For TiMo (Cmmm), I searched for the strain along [010] under uniaxial stress that gives a volume per atom of 15.889 Å³ within 0.006 Å³, using calculations with PBE in Quantum ESPRESSO. Runs were possible only at -2.4, -1.6, -0.8 and 0 %, so I had to choose from these values.

For a starting point I chose 0 %. This gave 15.938 Å³. Because stretching a crystal usually gives it more volume, and my value was too high, I tried -1.6 % next and obtained 15.877 Å³. Because the target fell between the values at -1.6 % and 0 %, I picked -0.8 % as a point in between, which gave 15.906 Å³. I found no setting that works. The neighbouring settings -1.6 % and -0.8 % give results on either side of 15.889 Å³, yet both are outside the tolerance. Of the two, -1.6 % comes closest with 15.877 Å³, and a linear estimate puts the target at about -1.27 %.